Among 16 crystals of space group P-4m2, a crystal with a density of 4.473 g/cm³, within 0.200 g/cm³, is sought. Candidates are calculated one after the other with PBE in VASP.

The mean atomic mass of each candidate is already known and is listed below.

\begin{tabular}{lr}
\hline
candidate & mean atomic mass (u) \\
\hline
HfSiO4 & 45.10 \\
Ga3InAs4 & 77.96 \\
Si3C & 24.07 \\
MgCd2Se3 & 81.01 \\
Be2CdS & 40.62 \\
Ga2SeS3 & 52.43 \\
Ga3AsP2 & 57.67 \\
LaLu2N3 & 88.48 \\
AlMo3C & 65.37 \\
Mg3Si2N & 23.85 \\
Na3H2 & 14.20 \\
AsTe2 & 110.04 \\
CdZnS2 & 60.48 \\
ZrH5 & 16.04 \\
Mg2BeS3 & 25.63 \\
InRu2 & 105.65 \\
\hline
\end{tabular}

Earlier results for crystals of space group P-4m2 show that those with a higher mean atomic mass mostly have a higher density. This trend is used to guide the choice of candidates.

1. A first calculation was made for Na3H2, giving 0.802 g/cm³.
2. The value is too low. The search moves to a higher mean atomic mass. For CdZnS2, with 60.48 u, the result is 4.344 g/cm³.

Since this crystal meets the target, it is taken as the result of the search, which required two runs.